Here the task is to pick, out of 12 crystals of three elements, one whose effective hole mass is 0.32 mₑ, within 0.07 mₑ. Each candidate is run separately with PBEsol in ABINIT.

The table below lists the minimum direct gap of each candidate, as known from earlier calculations.

| candidate | structure | minimum direct gap (eV) |
|---|---|---|
| TiCdN2 | R-3m | 1.1 |
| PbTiO3 | P4mm | 2.3 |
| MgGeO2 | R-3m | 1.4 |
| LiSbS2 | P3m1 | 0.7 |
| Al2GaN3 | I4/mmm | 3.5 |
| ZnGeN2 | R-3m | 1.1 |
| YGa5N6 | P-3m1 | 0.8 |
| AlB3As4 | P-43m | 0.8 |
| Ca3BiCl3 | Pm-3m | 1.7 |
| Mg3SbH3 | Pm-3m | 1.6 |
| Li8CeO6 | R-3 | 2.6 |
| LaPO4 | P6_222 | 5.2 |

For crystals of three elements, earlier results suggest that a larger minimum direct gap usually comes with a larger effective hole mass, so the choice follows that trend.

A first run on Mg3SbH3 yields 0.56 mₑ. That is too high, so a crystal with a smaller minimum direct gap comes next: MgGeO2, whose minimum direct gap is 1.4 eV. It gives 0.50 mₑ. With the last result too high, TiCdN2 follows (minimum direct gap 1.1 eV, which is smaller), and it gives 0.31 mₑ. With that, the search is over, since this crystal meets the target within tolerance.